## How pressure controls the lattice parameter c of Zr2Ti4NbN7 (R-3m)

We look for the pressure that gives Zr2Ti4NbN7 (R-3m) a lattice parameter c of 52.05 Å, to within 0.03 Å. Each run is an LDA calculation in SIESTA. Only a limited set of settings is available. It consists of 0, 3, 6 and 12 GPa.

The search begins at 0 GPa, with a result of 52.37 Å. Our value is too high. Because pressure usually shortens the lattice parameters, the search moves toward 6 GPa. That run gives 52.06 Å. This is close enough to 52.05 Å. The answer is 6 GPa, with 52.06 Å, after two runs.